## Search among films that contain silver by surface energy

A surface energy of 0.56 J/m², within 0.01 J/m², is the target for a search among 12 films that contain silver. Each candidate is calculated in turn with EAM in LAMMPS. For each candidate, the mean nearest-neighbour distance has been obtained in earlier calculations. The values are as follows.

```
candidate       crystal structure    film  mean nearest-neighbour distance (Å)
Cu2Ag3(101)                P4/nmm   5.6 Å                               2.6490
Al3CuAg(11-20)               P3m1   4.3 Å                               2.6075
AlCoAg(11-20)                P3m1   7.0 Å                               2.5657
TiAg3(111)             Cu3Au type   9.4 Å                               2.8434
AgPb(110)               CsCl type   7.8 Å                               3.0487
CoAg(10-10)                  R-3m   6.2 Å                               2.5406
AlCuAg2(11-20)               P3m1   4.2 Å                               2.6572
NiAg3(111)             Cu3Au type   4.6 Å                               2.6554
AgAu3(100)                 I4/mmm   8.1 Å                               2.7891
Al2CuAg2(001)                C2/m  13.9 Å                               2.7601
Ti3Ag(111)             Cu3Au type   9.5 Å                               2.8809
NiCu2Ag(110)                 P4mm   7.6 Å                               2.5224
```

A trend is known from earlier results for films that contain silver: a larger mean nearest-neighbour distance mostly goes with a lower surface energy. It is applied here to guide the choice. The surface energy of AgAu3(100), taken first, comes out as 1.03 J/m². A larger mean nearest-neighbour distance is sought because the last value is too high. The candidate AgPb(110) (3.0487 Å) is taken and gives 0.57 J/m². The target of 0.56 J/m² is met, so this is the crystal that was looked for.